Out of 8 crystals of space group P-6 that contain germanium, one is sought whose transverse speed of sound equals 2.101 km/s within 0.030 km/s. The transverse speed of sound is computed candidate by candidate with SevenNet-0 in SevenNet 0.13.0.

The mean atomic mass of each candidate needs no new calculation. It is given in the table below.

\begin{tabular}{lr}
\hline
candidate & mean atomic mass (u) \\
\hline
Co3Pd3Si2Ge & 69.43 \\
Ti3Co3Si2Ge & 49.91 \\
Zr3Co3SiGe2 & 69.31 \\
Fe6SiGeB & 49.62 \\
Hf3Co3SiGe2 & 98.40 \\
Ti3Co3SiGe2 & 54.86 \\
Ta3Co3SiGe2 & 99.22 \\
Ge3Sn3N8 & 49.01 \\
\hline
\end{tabular}

Earlier results for crystals of space group P-6 that contain germanium show that the mean atomic mass and the transverse speed of sound mostly move in opposite directions. This trend guides the choice of candidates.

The calculation begins with Ti3Co3SiGe2 and yields 2.701 km/s.

Too high a value calls for a higher mean atomic mass. The candidate Hf3Co3SiGe2, with 98.40 u, is calculated next and gives 2.091 km/s.

This crystal meets the target of 2.101 km/s within the tolerance. Two runs were needed in total.